The task was to find the biaxial strain in the (0001) plane that brought the mean nearest-neighbour distance of Ga3InSb2As2 (P3m1) to 2.579 Å, within 0.001 Å. Calculations were done with PET-MAD-S 1.6 in UPET 0.3.1. Only the settings 0, +0.8, +1.6 and +2.4 % were accessible to the calculations.

At 0 %, the first result was 2.563 Å. +0.8 % came next and gave 2.571 Å. It was chosen because the value had been too low and stretching a crystal usually moves its atoms apart. A straight line through the last two runs reached the target at about +1.60 %. The nearest available setting was +1.6 %, which gave 2.579 Å. The value was within the tolerance, which ended the search.